The task is to find which of 10 crystals that contain cadmium has a band gap of 0.19 eV, within 0.04 eV. We calculate the band gap one candidate at a time with PBEsol in the unnamed code. We already know the formation energy of each candidate from earlier calculations, listed here.

```
candidate    structure  formation energy (eV/atom)
ZnCdHgS3          Imm2                      -0.541
Cd5Se2S3           R3m                      -0.606
MgCd3Te2Se2       P3m1                      -0.569
BeCdHgSe3         P3m1                      -0.417
MgZn4CdO6           Cm                      -1.578
Zn2CdHgSe4          Pm                      -0.500
Zn3Cd3Se2S4       P3m1                      -0.669
Cd4S3O           Pm-3m                      -0.568
CdSiO3            Imm2                      -1.996
TlCd2AgSe4       I-42m                      -0.351
```

Earlier results show a trend within crystals that contain cadmium. A higher formation energy mostly comes with a smaller band gap, which points to the next candidate.

First, Zn3Cd3Se2S4 yields 1.11 eV. The result exceeds the target. We move to a higher formation energy and take TlCd2AgSe4 (-0.351 eV/atom), which yields 0.00 eV. A linear estimate places the target at about -0.405 eV/atom in formation energy, so we run BeCdHgSe3, whose formation energy of -0.417 eV/atom is nearest. The result is 0.21 eV. That value meets the target, which identifies this crystal and ends the search.